Question: at which pressure does the minimum direct gap of GeN2 (Pa-3) reach 4.087 eV, within 0.040 eV? We answer it with calculations using TASK in GPAW 26.7.0. All structures were first relaxed with r2SCAN. The calculations here then started from them. The available settings are 0, 5, 10, 15 and 20 GPa. There are no runs at any other setting.

Starting point: 20 GPa, which gives 4.699 eV. We started at one end of the settings and landed too high. So the search continues on the only side left, with 15 GPa, giving 4.500 eV. Draw a straight line through the last two points: it hits the target near 4.6 GPa. We take 5 GPa, the closest setting, and get 4.068 eV. That meets the target of 4.087 eV within the tolerance, which ends the search.